Which of 13 crystals of space group P-3m1 has a minimum direct gap of 3.450 eV, within 0.100 eV? Each candidate is calculated in turn. The calculations use r2SCAN+rVV10 in the unnamed plane-wave code. For each candidate, the formation energy is known from previous calculations. The table collects these values.

| candidate | formation energy (eV/atom) |
|---|---|
| MgMn2O8 | -1.514 |
| Zr2Hf3Se10 | -1.556 |
| Sr3CaNb2O9 | -3.244 |
| ScAlCu2O4 | -2.403 |
| ZrSn2Pb3O9 | -2.016 |
| HgSnPb4Se6 | -0.537 |
| Ga2Ge2O5 | -1.268 |
| ZrSnS4 | -1.239 |
| K2PtC2 | -0.169 |
| TiTl4SnF12 | -2.758 |
| CdSb4Te7 | -0.181 |
| Ba2CaTi3O9 | -3.468 |
| YAl2N3 | -1.425 |

The candidates are crystals of space group P-3m1. For such crystals of space group P-3m1, earlier results link a higher formation energy with a smaller minimum direct gap in most cases. The choice relies on this link.

The first candidate is CdSb4Te7. Its minimum direct gap comes out at 0.320 eV. The value falls short. A lower formation energy should help. Sr3CaNb2O9 has -3.244 eV/atom and gives 3.491 eV. The match is found. The search ends here, after two runs.